The search covers 11 crystals that contain bismuth and stops at one whose mean nearest-neighbour distance is 2.45 Å, within 0.03 Å. Calculations use PBEsol in ABINIT 10.8.3, one candidate per run.

The table below gives the known mean atomic mass for every candidate.

| candidate | structure | mean atomic mass (u) |
|---|---|---|
| Ba2TaBiO6 | P4/mmm | 76 |
| Li5BiO | F-43m | 37 |
| In4BiSbP2 | Pmm2 | 106 |
| LuBi2BrO4 | P4/mmm | 92 |
| BaIr2Bi2 | I4/mmm | 188 |
| KTi2BiO6 | I-42m | 44 |
| KSrHfBiO6 | F-43m | 61 |
| Ga2BiP | I-42d | 95 |
| K2AuBiI6 | Fm-3m | 125 |
| PtBi | NiAs type | 202 |
| Sr2NbBiO6 | I4/m | 57 |

In crystals that contain bismuth, the mean nearest-neighbour distance is mostly larger when the mean atomic mass is higher, as earlier results show. The search uses this trend to pick candidates.

For Ba2TaBiO6, the first candidate, the result is 2.24 Å.

The result is too low, so the next candidate has a higher mean atomic mass: In4BiSbP2, with 106 u. It gives 2.66 Å.

Linear estimate from the last two results: a mean atomic mass of about 91 u. Nearest candidate left: LuBi2BrO4, with 92 u, giving 2.39 Å.

From the last two results, a linear estimate puts the target at about 95 u in mean atomic mass. Among those left, Ga2BiP is nearest at 95 u, and its result is 2.46 Å.

With this value inside the tolerance, the crystal is the one sought, and the workflow finishes after four runs.